We need the biaxial strain in the (0001) plane that brings the density of NbMoSe4 (P-6m2) to 6.719 g/cm³, within 0.020 g/cm³. Runs are made with rev-vdW-DF2 in Quantum ESPRESSO 7.5. Runs are possible at -1.5, -0.75, 0, +0.75 and +1.5 % only.

At 0 %, the first calculation gives 6.566 g/cm³. It is known that stretching a crystal usually lowers its density. The value is too low, so -0.75 % is the next setting. It gives 6.645 g/cm³. A straight line through the last two runs reaches the target at about -1.45 %. The nearest available setting is -1.5 %. It gives 6.723 g/cm³. That meets the target of 6.719 g/cm³ within the tolerance. No further runs are needed.